## TiPtTeSe3 (single layer): share of Se replaced by S required for a specified lattice parameter b

The lattice parameter b of TiPtTeSe3 (single layer) depends on the share of Se replaced by S, and PBE runs in the unnamed plane-wave code are used to find where it reaches 6.0151 Å, within 0.0070 Å. Only the settings 0, 33.3, 66.7 and 100 % are supported for runs.

The search starts at 0 %, where the result is 6.1527 Å. With the first run at an end of the range and its value too high, only one direction is left to explore. The workflow continues with 33.3 %: 6.1086 Å.

The last step went the right way but not far enough. The next run goes further, to 100 %, and gives 6.0166 Å. That lies within the tolerance, which ends the search.

For reference, the runs described above appear below in the order of execution.

```
share replaced (%)   b (Å)
0                   6.1527
33.3                6.1086
100                 6.0166
```